Searching among crystals of space group R3 for a given band gap

We search 15 crystals of space group R3 for a band gap of 3.577 eV, allowing a deviation of 0.200 eV. The calculations, one candidate at a time, use LAK in VASP 6.6.1. Before these calculations, all structures were relaxed with a different method, PBE. We can use the mean atomic mass, which is already known for all candidates, and which the table below lists.

```
candidate   mean atomic mass (u)
NaLiNb2O6                   31.2
Ag6BiSbSe6                 103.7
Ta3Nb3HgSn                 142.6
Na2TaNbO6                   41.6
LaTaPb2O6                   83.0
LuAlGa2O6                   43.7
Li2TaNbS6                   48.0
Al3GaO6                     24.7
Sn3PO4F3                    46.2
MgZnGe2O6                   33.1
Lu3GaO6                     69.1
ScGaBi2O6                   62.9
Cd2WGeO6                    57.7
Pd4Si3Ge                    72.8
ScFeBi2O6                   61.5
```

The choice of candidates is guided by earlier results for crystals of space group R3, in which a higher mean atomic mass mostly comes with a smaller band gap.

Our first choice is ScFeBi2O6. Its band gap is 2.150 eV. That falls short of the target, so we move to MgZnGe2O6, which has a lower mean atomic mass of 33.1 u. The calculation gives 3.645 eV. That makes this crystal the one sought, and no further candidates need to be checked.